Here we search for the biaxial strain in the (100) plane that brings the density of AgSbCl4 (C2/m) to 3.765 g/cm³ within 0.005 g/cm³, using PBE+D3(BJ) in VASP. Our choice is restricted to 0, +1, +2 and +3 %, because these are the only settings at which a run can be done.

The starting run at 0 % comes out at 3.834 g/cm³.

The value so far is too high. Since stretching a crystal usually lowers its density, the next run uses +2 %, which gives 3.762 g/cm³.

That is within the tolerance, and the search ends here.